# Tuning the mean nearest-neighbour distance of Ti3SiO8 (C2/m) by varying the biaxial strain in the (001) plane

For Ti3SiO8 (C2/m), a mean nearest-neighbour distance of 1.857 Å is wanted, with a tolerance of 0.001 Å. The biaxial strain in the (001) plane is changed from run to run, and the mean nearest-neighbour distance is calculated each time with PBEsol in VASP 6.6.1. Runs are restricted to a fixed set of settings, namely -2, -1, 0, +1 and +2 %.

To begin with, a calculation is made at 0 %. It gives 1.851 Å.

The result obtained so far is too low. This can be corrected by using the fact that stretching a crystal usually moves its atoms apart. On that basis +1 % is chosen, giving 1.857 Å.

This is within the tolerance, so the search is complete.